## Finding the biaxial strain in the (010) plane that gives TiTa2Nb2N5 (C2/m) a chosen density

At what biaxial strain in the (010) plane is the density of TiTa2Nb2N5 (C2/m) equal to 10.067 g/cm³, within 0.020 g/cm³? SevenNet-0 calculations in SevenNet give the answer. The available settings are 0, +1, +2 and +3 %, and no others can be run.

A run at 0 % yields 10.214 g/cm³. So far the result is too high. Because stretching a crystal usually lowers its density, the search moves to +2 %, which gives 9.930 g/cm³. A straight line through the last two runs reaches the target at about +1.0 %. The nearest available setting is +1 %, which gives 10.071 g/cm³. This meets the target of 10.067 g/cm³ within the tolerance, and the search ends after three runs.

For reference, the runs above are listed here in the order they were done.

```
strain (%)  density (g/cm³)
0                    10.214
2                     9.930
1                    10.071
```